Calculations with VASP 6.6.1 at the PBEsol level were used to find the biaxial strain in the (001) plane for which the mean nearest-neighbour distance of B6AsP2N3 (Cm) lies within 0.001 Å of 1.697 Å. I could run the calculations only at the following settings: 0, +1, +2 and +3 %.

I began at 0 %, which gave 1.681 Å. The last result was too low, and because stretching a crystal usually moves its atoms apart, the following run used +1 %. It returned 1.690 Å.

According to a linear estimate, the target lies at about +1.8 %. The run at +2 %, as close to this as the settings allow, gave 1.697 Å. Since this value lies within the tolerance, no further runs were needed, and the search took three runs in total.